Which of 8 crystals that contain dysprosium has a transverse speed of sound of 2.338 km/s, within 0.030 km/s? We calculate the transverse speed of sound one candidate at a time with PET-OMat-S in UPET. For each candidate, the volume per atom from earlier calculations is as follows.

| candidate | structure | volume per atom (Å³) |
|---|---|---|
| DyFePd4 | P-6m2 | 17.7 |
| DyLuIr6B4 | P6/mmm | 13.5 |
| DyFePt4 | P-6m2 | 17.8 |
| CeDyFe2Si2 | P4mm | 17.8 |
| DyZrHf2 | Pmm2 | 24.4 |
| DyPtBi | half-Heusler | 25.5 |
| DyFeCo4 | P-6m2 | 13.9 |
| DyLuZn17 | R3m | 16.0 |

Among crystals that contain dysprosium, a larger volume per atom has mostly gone with a lower transverse speed of sound in earlier results, and the search uses this as a guide.

A first run on DyFeCo4 yields 2.551 km/s. Too high. Moving to a larger volume per atom, we try DyFePd4 (17.7 Å³) and get 2.038 km/s. The linear estimate from the last two results is a volume per atom of about 15.5 Å³. DyLuZn17, with 16.0 Å³, is nearest among those left and gives 2.356 km/s. This crystal is the one sought, so the search ends after three runs.